Among 11 sulfur-doped crystals that contain boron, we seek one with a change in volume per atom of 2.29 % (within 0.30 %). Candidates are calculated singly, with r2SCAN in VASP, until one meets this. Each candidate's distance to the site's neighbours, known from earlier work of this kind, is given in the table that follows.

```
candidate  crystal structure                     defect  mean distance to neighbours (Å)
CaPdBN                P4/nmm  S-doped, cell of 32 atoms                            1.886
B6P                     R-3m  S-doped, cell of 28 atoms                            1.882
GaB2N3                  Imm2  S-doped, cell of 30 atoms                            1.938
KB6                    Pm-3m  S-doped, cell of 28 atoms                            1.952
BN                  wurtzite  S-doped, cell of 36 atoms                            1.796
GaBAsP                   R3m  S-doped, cell of 28 atoms                            2.240
BP               zinc blende  S-doped, cell of 32 atoms                            1.992
ZrBN2Cl                I-4m2  S-doped, cell of 25 atoms                            1.703
B3AsN2                  P3m1  S-doped, cell of 24 atoms                            1.976
Mn2B                  I4/mcm  S-doped, cell of 24 atoms                            2.209
B3As2P                  Imm2  S-doped, cell of 30 atoms                            2.017
```

Among sulfur-doped crystals that contain boron, a larger distance to the site's neighbours has mostly gone together with a smaller change in volume per atom in earlier results, and this is used to choose among the candidates.

1. The search begins with S-doped GaBAsP, for which the calculation gives -1.73 %.
2. Since the value falls short of the target, the next candidate should have a smaller distance to the site's neighbours. This is S-doped BP, at 1.992 Å, which yields -0.16 %.
3. That is too low, so the next candidate is a crystal with a smaller distance to the site's neighbours: S-doped B6P, whose distance to the site's neighbours is 1.882 Å. It gives 0.88 %.
4. The last two results, taken on a straight line, point to a distance to the site's neighbours of about 1.733 Å. We therefore take S-doped ZrBN2Cl, whose distance to the site's neighbours of 1.703 Å is nearest, and obtain 5.99 %.
5. Assuming a straight line through the last two results gives an estimated distance to the site's neighbours of 1.833 Å. Of the candidates still open, S-doped BN, with 1.796 Å, is closest. It gives 4.35 %.

The search ends here without a match. Judging by the results so far and the rule that guided the search, the crystal sought should have a distance to the site's neighbours between 1.796 Å and 1.882 Å, yet none of the candidates still untried falls in that range. The closest result was that of S-doped B6P, at 0.88 %.